Ga5Bi3P2 (Imm2): reaching a set mean nearest-neighbour distance by adjusting biaxial strain in the (100) plane

The aim of this search is the biaxial strain in the (100) plane that brings the mean nearest-neighbour distance of Ga5Bi3P2 (Imm2) to 2.4811 Å within 0.0030 Å. All runs use PBE in VASP. Runs are possible only at -4.5, -3, -1.5 and 0 %, so the answer has to come from these settings.

At -1.5 % I get 2.5175 Å. The value so far was too high. Since stretching a crystal usually moves its atoms apart, I moved to -4.5 %, on the side this points to, and obtained 2.4821 Å. This meets the target within the tolerance, so I concluded the search after two runs.